# Picking from crystals that contain germanium by minimum direct gap

Here the task is to find, among 16 crystals that contain germanium, a crystal whose minimum direct gap is 4.718 eV, with a tolerance of 0.200 eV. Each candidate is calculated separately with r2SCAN, running GPAW. For the structures I relied on a prior relaxation with rev-vdW-DF2, a separate method from the one behind these numbers.

The following table gives the mean atomic mass of the candidates, which is known beforehand.

| candidate | mean atomic mass (u) |
|---|---|
| Ge2BiSb3Te8 (Pm) | 124.31 |
| AlGe2SbS5 (P3m1) | 50.48 |
| GeTe (wurtzite) | 100.11 |
| Ge2SeS (Pmc2_1) | 64.07 |
| GeF2 (P2_12_12_1) | 36.88 |
| GeSe (wurtzite) | 75.80 |
| Ge8Te2Se5S (Pm) | 78.95 |
| Ga2Ge2O5 (P-3m1) | 40.52 |
| Ge2SeS (Amm2) | 64.07 |
| Y2Ge2O5 (P-3m1) | 44.79 |
| GeIBr (P3m1) | 93.14 |
| GeTe (Pnma) | 100.11 |
| GeBi2Sb2Se7 (P3m1) | 107.24 |
| Y2Ge2Te5 (P-3m1) | 106.79 |
| GeF2 (Pnma) | 36.88 |
| Ge4TeSe2S (Pm) | 76.02 |

For crystals that contain germanium, I know from earlier results that the minimum direct gap mostly falls as the mean atomic mass rises. Where I need a smaller minimum direct gap, I pick a candidate whose mean atomic mass is higher. I start with GeTe (Pnma), whose minimum direct gap comes out at 0.259 eV. Since the value lies below the target, I choose a crystal with a lower mean atomic mass. This is GeF2 (P2_12_12_1) (36.88 u), which gives 4.796 eV. That is within the tolerance, so this is the crystal I was looking for.